### Finding the biaxial strain in the (001) plane that gives SiGeO4 (Cmmm) the wanted volume per atom

We looked for the biaxial strain in the (001) plane at which the volume per atom of SiGeO4 (Cmmm) comes to 8.359 Å³, give or take 0.010 Å³. All runs were done with PBEsol in VASP. Runs exist for -2.25, -1.5, -0.75 and 0 % and for no other settings.

The search begins at 0 %, with a result of 8.623 Å³. The value so far is too high. Since stretching a crystal usually gives it more volume, the next setting to try is -1.5 %, which gives 8.443 Å³. From the last two runs, a linear estimate gives roughly -2.20 %. The next run is at -2.25 %, the nearest available, and gives 8.356 Å³. This is close enough to the target of 8.359 Å³, and the search ends after three runs.